## Choosing from crystals of four elements by shear modulus

The question is which of 13 crystals of four elements has a shear modulus of 19.45 GPa, within 3.00 GPa. The shear modulus is calculated with PBE in VASP, one candidate at a time. Previous calculations provide the mean nearest-neighbour distance for all candidates, as follows:

```
candidate,structure,mean nearest-neighbour distance (Å)
Cs2GaAgCl6,P-3m1,2.71
Rb4PdPtC4,C2/m,2.19
Li2AlGaO4,C2/m,1.99
CoNiSiGe,Pmm2,2.37
Ba2TaBiO6,C2/m,2.19
ScAl2GaN4,Cm,1.93
AlAgSeS,Cc,2.38
Cd2Hg2SeS3,P3m1,2.60
Na2LiAlF6,Fm-3m,2.01
Al3AsPN,P3m1,2.17
TaPbAsO6,P312,1.97
Ca2NbAlO6,P4/mmm,2.05
Mg2Cd2TeSe3,Pmm2,2.65
```

Earlier results for crystals of four elements show that those with a larger mean nearest-neighbour distance mostly have a lower shear modulus. I used this to choose the candidates. For Na2LiAlF6, the first candidate, the result is 33.51 GPa. Above the target. Al3AsPN has a larger mean nearest-neighbour distance, 2.17 Å, and gives 37.13 GPa. Against the rule of thumb, Al3AsPN moved the value away from the target. The mean nearest-neighbour distance evidently does not decide alone. I continued from there. Since the value is too high, the next choice is CoNiSiGe, whose mean nearest-neighbour distance is larger at 2.37 Å. The result is 49.30 GPa. Contrary to expectation from mean nearest-neighbour distance, the result for CoNiSiGe lies further from the target. The search continues with another candidate. Since the value is too high, the next choice is Mg2Cd2TeSe3, whose mean nearest-neighbour distance is larger at 2.65 Å. The result is 14.74 GPa. A linear estimate through the last two results puts the mean nearest-neighbour distance at about 2.61 Å. The nearest remaining crystal, Cd2Hg2SeS3 at 2.60 Å, gives 15.37 GPa. Since the value is too low, the next choice is AlAgSeS, whose mean nearest-neighbour distance is smaller at 2.38 Å. The result is 19.67 GPa. So this crystal is the one that was wanted, and no further candidates need to be checked.